# A target formation energy among crystals that contain carbon

This search looks through 16 crystals that contain carbon for a formation energy of 0.730 eV/atom, within 0.100 eV/atom. I ran vdW-DF-cx calculations in SIESTA 5.4.2 for one candidate after another. The table below gives the volume per atom of each candidate, taken from earlier calculations.

| candidate | structure | volume per atom (Å³) |
|---|---|---|
| GePb4C3 | P3m1 | 22.23 |
| ZrSi3Ge2C2 | P3m1 | 15.28 |
| SiC | P6_3mc | 10.56 |
| Ge2Pb3C | Cm | 28.00 |
| HfSiC2 | R3m | 13.24 |
| ZrSiC2 | R3m | 13.42 |
| HfSiC2 | P-4m2 | 13.13 |
| Hf2TiSi3C6 | P31m | 12.71 |
| Hf4CN3 | C2/m | 11.79 |
| Mo3Sn2Pb2C3 | P3m1 | 19.29 |
| ZrTa2C3 | C2/m | 11.56 |
| HfTi2CN2 | I4/mmm | 10.52 |
| GeSn4C3 | P3m1 | 19.32 |
| GeSiC2 | C2/m | 12.22 |
| GeSn4C | P3m1 | 27.15 |
| MoSiC2 | P-4m2 | 11.88 |

Among crystals that contain carbon, earlier results indicate that a larger volume per atom usually comes with a higher formation energy. This tells me which candidate to try.

I began with HfSiC2 (R3m), whose formation energy I calculated as −0.065 eV/atom.

The result is below the target. Next came Mo3Sn2Pb2C3, with a larger volume per atom of 19.29 Å³, which gave 0.480 eV/atom.

A straight line through the last two results puts the target at a volume per atom of about 22.07 Å³. Of the remaining candidates, GePb4C3 comes nearest (22.23 Å³), and it gave 1.299 eV/atom.

The two latest results, joined by a straight line, point to a volume per atom of roughly 20.19 Å³. I chose GeSn4C3, whose volume per atom of 19.32 Å³ is closest, and got 0.797 eV/atom.

That matches the target of 0.730 eV/atom within the tolerance, so this is the crystal I was after.